Using PET-MAD-S 1.6 in UPET 0.3.1, we search for the biaxial strain in the (0001) plane at which the volume per atom of SrCaNF (R3m) equals 17.42 Å³, give or take 0.02 Å³. Calculations are available only at -0.5, 0, +0.5 and +1 %, so the answer has to be one of these settings.

The first run, at 0 %, gives 17.20 Å³.

Because stretching a crystal usually gives it more volume and the current value is too low, the search moves to +0.5 %. The result there is 17.31 Å³.

A linear estimate based on the last two results gives about +1.00 %. The closest setting available is +1 %, and there the result is 17.43 Å³.

This is within the tolerance, so the search ends here.